The question is at what biaxial strain in the (0001) plane the mean nearest-neighbour distance of Hf2CrN3 (P-3m1) reaches 2.188 Å, to within 0.002 Å. It is answered by calculations with PBE in Quantum ESPRESSO. For reference, the available settings are 0, +1.5, +3 and +4.5 %, and no others.

First run at +1.5 %: 2.201 Å. 0 % was chosen next because stretching a crystal usually moves its atoms apart and the last value was too high. It comes out at 2.187 Å. That is near enough to 2.188 Å. Search finished after two runs. If one interpolates between the runs, the setting for exactly 2.188 Å comes out near +0.11 %.